We search 8 cerium-doped crystals for a maximum gap near the Fermi level of 4.033 eV within 0.100 eV, computing one candidate at a time with PBEsol in the unnamed plane-wave code. The table below lists the distance to the site's neighbours of each candidate, taken from earlier calculations.

| candidate | crystal structure | defect | mean distance to neighbours (Å) |
|---|---|---|---|
| SrTiO3 | cubic perovskite | Ce-doped, cell of 40 atoms | 2.1148 |
| Y2O3 | Ia-3 | Ce-doped, cell of 40 atoms | 2.3455 |
| CaF2 | fluorite | Ce-doped, cell of 24 atoms | 2.4427 |
| TiO2 | P4_2/mnm | Ce-doped, cell of 24 atoms | 2.1986 |
| HfO2 | P2_1/c | Ce-doped, cell of 24 atoms | 2.2601 |
| Al2O3 | Pbcn | Ce-doped, cell of 40 atoms | 2.2857 |
| ZrO2 | P2_1/c | Ce-doped, cell of 24 atoms | 2.2623 |
| Ta2O5 | C2/c | Ce-doped, cell of 42 atoms | 2.2218 |

We pick candidates with a simple rule that holds for cerium-doped crystals: a larger distance to the site's neighbours usually comes with a larger maximum gap near the Fermi level.

1. For Ce-doped ZrO2, the first candidate, you obtain 2.111 eV.
2. To raise the value, you take Ce-doped Y2O3, with a larger distance to the site's neighbours (2.3455 Å), and obtain 3.991 eV.

The value is close enough to 4.033 eV, so this crystal is the answer.